Dependence of the density of LaSb (rock salt) on biaxial strain in the (001) plane

Target: density of LaSb (rock salt) equal to 6.400 g/cm³ ± 0.009 g/cm³, varying the biaxial strain in the (001) plane. Method: revPBE+D3(BJ)-ATM, run in the unnamed plane-wave code. The set of permitted settings is restricted to 0, +0.5, +1 and +1.5 %.

A first calculation at 0 % returns 6.454 g/cm³. The setting +0.5 % is chosen next, since the value so far is too high and stretching a crystal usually lowers its density. The calculation at +0.5 % gives 6.394 g/cm³. The deviation from 6.400 g/cm³ is within the tolerance. The search is complete after two runs. An interpolation between the runs puts the setting that gives exactly 6.400 g/cm³ near +0.450 %.